We have 9 crystals that contain zirconium. We want one whose formation energy is -1.7251 eV/atom, give or take 0.0600 eV/atom. The formation energy comes from r2SCAN calculations in GPAW, one crystal after another. The table below gives the mean atomic mass of all candidates. These values are known beforehand.

| candidate | structure | mean atomic mass (u) |
|---|---|---|
| ZrTa3Si3Ge | Pm | 99 |
| Ba2ZrHfO6 | Fm-3m | 64 |
| ZrSnSe4 | I-4 | 88 |
| ZrHf3CN3 | Amm2 | 85 |
| ZrTaSi2 | Pmmm | 82 |
| ZrPt | CsCl type | 143 |
| LuYZrTa | Pmm2 | 134 |
| ZrWN | Cm | 96 |
| ZrHfMoN3 | P3m1 | 68 |

Earlier results for crystals that contain zirconium show that a higher mean atomic mass mostly goes with a higher formation energy. This guides the choice. First candidate: LuYZrTa. Result: 0.2300 eV/atom. Too high. We move to a lower mean atomic mass and pick ZrHf3CN3, whose mean atomic mass is 85 u. This gives -1.7563 eV/atom. So the search ends with this crystal, close enough to -1.7251 eV/atom.